# Search over pressure for a target lattice parameter c of In3Cu2 (C2/m)

Task: find the pressure at which In3Cu2 (C2/m) has a lattice parameter c of 10.661 Å (tolerance 0.006 Å). Calculations are run with r2SCAN in the unnamed plane-wave code. Runs are possible only at the following settings: 0, 2.5, 5 and 7.5 GPa.

The first run is made at 0 GPa. Result: 10.743 Å. Because pressure usually shortens the lattice parameters, and the value obtained so far is too high, the search was moved to 5 GPa. This run gave 10.658 Å. The value is within the tolerance, and the search was stopped here, after two runs.